A screen of crystals of four elements by band gap

Which of 11 crystals of four elements has a band gap of 1.28 eV, within 0.10 eV? The band gap is calculated for one candidate at a time. The calculations use mBJ in VASP. A separate method was used for the structures. They were relaxed with r2SCAN first. No calculation is needed for the mean atomic mass. It is known for every candidate, as listed.

| candidate | structure | mean atomic mass (u) |
|---|---|---|
| MgGaInO4 | R3m | 39.0 |
| La2Y2Al2O9 | P3m1 | 43.6 |
| MgPb4Se2S3 | Cm | 110.7 |
| Mg4Te2SeS | P3m1 | 57.9 |
| Zr2HfPb3O9 | Cmmm | 75.1 |
| Al8Sb3As2P3 | Pm | 51.5 |
| HgPbTeSe | R3m | 153.6 |
| ZrHfAl4O10 | Amm2 | 33.6 |
| Rb2Au2I5Cl | Cm | 123.5 |
| La4Zr2SiO12 | R-3 | 50.4 |
| V2WMoO10 | P-4 | 38.7 |

The choice is guided by earlier results. In crystals of four elements, the mean atomic mass and the band gap mostly move in opposite directions. A higher mean atomic mass points to a smaller band gap.

First comes MgGaInO4. Its result is 4.16 eV. Too high. The next candidate needs a higher mean atomic mass. That is MgPb4Se2S3, at 110.7 u. Its result is 1.33 eV. This is the crystal we were looking for.